Question: which of 14 films that contain sulfur has an ionisation energy of 5.79 eV, within 0.08 eV? The ionisation energy is calculated with HSE06+D3(BJ) in VASP, one candidate at a time. Structures: relaxed first with PBEsol, a separate method. The table lists the band gap of each candidate. The values come from earlier calculations.

```
candidate         crystal structure                     film  band gap (eV)
MgZn3SeS3(010)                   Cm                    9.7 Å           3.73
Bi2SO2(101)                  I4/mmm                   10.9 Å           2.45
GaInSeS(100)                 Pmn2_1                    3.9 Å           1.84
CdZnS2(11-20)                  P3m1                    3.9 Å           3.79
TeS2(10-11)                       –   10 Å, S at the surface           0.75
Cd2HgSeS2(11-20)               P3m1                    8.4 Å           2.14
Ag8SO3(111)                       –   11 Å, S at the surface           1.75
ZnS(110)                zinc blende                    5.7 Å           3.39
ZnCd4Se2S3(100)                Imm2                    4.1 Å           3.13
Sn3S2O4(001)                      –    8 Å, S at the surface           1.73
Zn5Se2S3(110)                     –  10 Å, Se at the surface           3.25
BiSbTe2S(010)                    Cm                    8.4 Å           0.99
Zn5S3O2(110)                      –   10 Å, O at the surface           2.50
In2S3(0001)                    R-3c                    8.8 Å           2.74
```

For films that contain sulfur, a larger band gap mostly goes with a higher ionisation energy. We use this to pick the next candidate.

For Sn3S2O4(001), the first candidate, the calculation gives 7.24 eV.

The result is above the target. So the next pick is TeS2(10-11), with a smaller band gap of 0.75 eV. It gives 5.83 eV.

That is close enough to 5.79 eV. This crystal is the answer.